Among 12 crystals that contain tellurium, one with a volume per atom of 25.408 Å³ is sought. The tolerance is 0.600 Å³. Candidates are calculated one after another with PBE in GPAW.

For every candidate, the mean atomic mass is already known. It is given in the table below.

\begin{tabular}{lrr}
\hline
candidate & structure & mean atomic mass (u) \\
\hline
Pt2Te2SeS & Pm & 126 \\
Li2TaTe2 & P-4m2 & 90 \\
CdHg3Te2Se2 & Cmm2 & 141 \\
In2Te3 & Imm2 & 122 \\
Hg2Sn2TeS3 & Pmmm & 108 \\
SnPb4Te2SeS2 & Imm2 & 135 \\
HgPb2Te3 & Immm & 166 \\
NaSbTeSe & R3m & 88 \\
MnNiTeSe & P3m1 & 80 \\
BaTeCNCl & P2\_1/m & 65 \\
MgZnTe2 & P3m1 & 86 \\
LaCoTeO2 & Pmm2 & 71 \\
\hline
\end{tabular}

The choice of candidates is guided by earlier results. For crystals that contain tellurium, those with a higher mean atomic mass mostly have a larger volume per atom.

The search starts with CdHg3Te2Se2. The result is 33.452 Å³. The value is above the target. The next candidate should have a lower mean atomic mass. Li2TaTe2 has 90 u, and it gives 25.096 Å³. The result matches the target of 25.408 Å³ within the tolerance. The search ends with this crystal.